### Identification of a crystal with a specified volume per atom among crystals of three elements

The search concerns which of 9 crystals of three elements has a volume per atom of 16.3 Å³ to within 0.7 Å³. Candidates are evaluated one by one using PET-OMat-S in UPET. The mean atomic mass of each candidate, known beforehand, is listed below.

| candidate | structure | mean atomic mass (u) |
|---|---|---|
| Cr3Mo3Pb2 | R32 | 107 |
| Hf6Ga2Fe | P-62m | 141 |
| Zn3Te2Se | Imm2 | 88 |
| Co2PI | P-6m2 | 69 |
| NbCr3C4 | C2/m | 37 |
| MgZnO2 | Pmmn | 30 |
| ErNiBi | half-Heusler | 145 |
| Al3Bi2As | P3m1 | 96 |
| Ge3PbSe8 | Cmmm | 88 |

For crystals of three elements, it is known from earlier results that the volume per atom is mostly larger where the mean atomic mass is higher. This relation is applied when candidates are chosen. Ge3PbSe8 is calculated first and gives 26.3 Å³. The value exceeds the target, so a candidate with a lower mean atomic mass is chosen. For NbCr3C4 (37 u), 9.4 Å³ is obtained. A linear estimate from the last two results puts the target near a mean atomic mass of 58 u. The nearest remaining candidate, Co2PI, with 69 u, yields 15.9 Å³. The target of 16.3 Å³ is thus met by this crystal, and no further candidates were examined.